In this example, the question is which of 11 crystals of the CdI2 type has a lattice parameter a of 3.1020 Å, within 0.0700 Å. We calculate the lattice parameter a for one candidate at a time, using r2SCAN in GPAW. As a starting point, the known mean atomic mass of every candidate is listed in the table below.

| candidate | mean atomic mass (u) |
|---|---|
| NiRu2 | 86.94 |
| Ta2C | 124.64 |
| SrGe2 | 77.63 |
| CoNi2 | 58.77 |
| Nb2C | 65.94 |
| BaGe2 | 94.20 |
| Co2Pd | 74.76 |
| WMo2 | 125.25 |
| Al2Cu | 39.17 |
| V2C | 37.96 |
| Al2Ni | 37.55 |

Here a trend helps: among crystals of the CdI2 type, a higher mean atomic mass mostly goes with a larger lattice parameter a, according to earlier results. This guides which candidate to try next.

We begin with WMo2. Its calculated lattice parameter a is 4.4689 Å.

The value lies above the target. A crystal with a lower mean atomic mass is therefore next: Nb2C, whose mean atomic mass is 65.94 u. It gives 3.1303 Å.

That value is close enough to the target of 3.1020 Å, and this crystal is the one the search was after. It took two runs.